The goal is a crystal with a volume per atom of 28.29 Å³, within 0.60 Å³. The candidates are 9 crystals that contain lead. We compute them one after another with revPBE in Quantum ESPRESSO 7.5. The following table gives the known mean atomic mass for all candidates.

\begin{tabular}{lr}
\hline
candidate & mean atomic mass (u) \\
\hline
TlPb2 (P6/mmm) & 206.3 \\
HfPbO3 (cubic perovskite) & 86.7 \\
SrRu2PbO6 (Amm2) & 59.3 \\
PbZrO3 (cubic perovskite) & 69.3 \\
La2AlPtPb2 (Imm2) & 152.4 \\
FePb2H6 (Fm-3m) & 52.9 \\
PbTiO3 (P4mm) & 60.6 \\
Ba2TiPbO6 (Amm2) & 62.6 \\
SnPbO3 (cubic perovskite) & 74.8 \\
\hline
\end{tabular}

Among crystals that contain lead, those with a higher mean atomic mass mostly have a larger volume per atom, according to earlier results. The search uses this trend.

The first candidate is HfPbO3. Its volume per atom comes out as 14.66 Å³.

The result undershoots. A higher mean atomic mass should help, so we take TlPb2 (206.3 u). It returns 32.99 Å³.

Since the value is above the target, we try La2AlPtPb2, with a lower mean atomic mass of 152.4 u. This gives 28.59 Å³.

The search is complete after three runs, as this crystal meets the target within the tolerance.